We search for the biaxial strain in the (001) plane at which the in-plane stress of Mg2ZnCdSeS3 (Cm) reaches -0.726 GPa within 0.100 GPa, using LDA calculations in CP2K. The available settings are limited to -2.4, -1.2, +1.2 and +2.4 %.

The first run, at +1.2 %, gives 0.695 GPa. We know that more stretching needs more tensile stress. As the present value is too high, the search continues with -2.4 % and obtains -1.588 GPa. A straight line through the last two runs reaches the target at about -1.0 %. The nearest available setting is -1.2 %, which gives -0.767 GPa. This value is within the tolerance, which ends the search.